Adjusting shear strain between [001] and [010] to reach a target minimum direct gap for Al2Ga3InAs6 (C2)

Search over shear strain between [001] and [010] for Al2Ga3InAs6 (C2): the minimum direct gap should come to 0.412 eV within 0.010 eV. Calculations: PBE, GPAW. Calculations can be done at 0, +1.8, +3.6 and +5.4 % only.

First run at 0 %: 0.528 eV. The first run used a setting at one end of the available range, and its value came out too high. Only settings on one side remain, so the next run uses +1.8 %. It gives 0.476 eV. From a linear estimate, the target lies at about +4.0 %. Running the nearest setting, +3.6 %: 0.408 eV. Result at +3.6 %: 0.408 eV, which meets the target.

Each run from the text above is listed below in the sequence in which it was done.

<table>
<tr><th>strain (%)</th><th>minimum direct gap (eV)</th></tr>
<tr><td>0</td><td>0.528</td></tr>
<tr><td>1.8</td><td>0.476</td></tr>
<tr><td>3.6</td><td>0.408</td></tr>
</table>